## Screening crystals of space group I4/mmm that contain silicon for a target Grüneisen parameter

The question is which of 12 crystals of space group I4/mmm that contain silicon has a Grüneisen parameter of 1.47, within 0.04. I answer it by calculating the candidates one after another with PET-OMAD-S in UPET. Earlier calculations already provide the Debye temperature of each candidate. I list these values here.

| candidate | elastic Debye temperature (K) |
|---|---|
| LaCo2Si2 | 462.90 |
| SrCd2Si2 | 261.82 |
| SrAu2Si2 | 268.38 |
| SrCo2Si2 | 465.35 |
| YCo2Si2 | 547.08 |
| TaSi2 | 461.60 |
| BaZn2Si2 | 350.29 |
| CaRh2Si2 | 445.97 |
| LuCu2Si2 | 365.49 |
| SrAg2Si2 | 331.32 |
| LaOs2Si2 | 337.82 |
| LaNi2Si2 | 393.55 |

Among crystals of space group I4/mmm that contain silicon, earlier results show that a higher Debye temperature mostly goes with a smaller Grüneisen parameter. I let this guide which candidate to try.

Starting with BaZn2Si2, I get 2.09 for the Grüneisen parameter. The value is above the target. I therefore chose SrCo2Si2, with its higher Debye temperature of 465.35 K, and got 1.10. A straight line through the last two results puts the target at a Debye temperature of about 422.35 K. Of the remaining candidates, CaRh2Si2 comes nearest (445.97 K), and it gives 1.50. With this result, I have found the crystal I was looking for, after three runs.